**Screening of crystals that contain zirconium for a given maximum zone-centre phonon frequency without LO shift**

We looked for a maximum zone-centre phonon frequency without LO shift of 684 cm⁻¹, within 30 cm⁻¹, among 12 crystals that contain zirconium. One candidate at a time was calculated with SevenNet-l3i5 in SevenNet 0.13.0.

The following table lists the mean atomic mass, which is known for every candidate.

| candidate | structure | mean atomic mass (u) |
|---|---|---|
| ZrHfCd2O6 | Fm-3m | 59.05 |
| ScZrVMn | Pmmm | 60.52 |
| NaScZr2O6 | Pmm2 | 34.64 |
| Zr4Nb2CN5 | Pm | 52.73 |
| Zr2SnPb3O9 | Amm2 | 71.12 |
| ZrSiSnO6 | P2 | 37.11 |
| Ba2ZrRuO6 | Fm-3m | 56.29 |
| Zr10AlIn6Sn | P-31m | 97.05 |
| ZrZn2GeO6 | R3 | 39.06 |
| ZrTaW2Si4 | Pm | 94.02 |
| ScZr2CuO6 | I-42m | 38.69 |
| SrLiZrNbO6 | F-43m | 37.47 |

For crystals that contain zirconium, earlier results indicate that the maximum zone-centre phonon frequency without LO shift is mostly lower where the mean atomic mass is higher. The choice of candidates follows this trend.

We started with ZrTaW2Si4, which gave 461 cm⁻¹. The last result fell short of the target. We therefore moved to a lower mean atomic mass and calculated Zr2SnPb3O9 (71.12 u), obtaining 711 cm⁻¹. It is therefore the crystal that was looked for. The search required two runs.